# Biaxial strain in its plane as a control on the band gap of Sn3Se5S (single layer)

We ask at which biaxial strain in its plane the band gap of Sn3Se5S (single layer) reaches 0.86 eV, within 0.01 eV, and answer this with PBEsol calculations in Quantum ESPRESSO. It should be kept in mind that the calculations were restricted to 0, +1, +2 and +3 %.

We begin at 0 %, where the calculation yields 0.82 eV. With the extreme setting already giving too low a value, the search can only proceed in one direction. The next run therefore uses +1 %, and the value it gives is 0.86 eV. With the result now inside the tolerance, the search ends. It required two runs in all.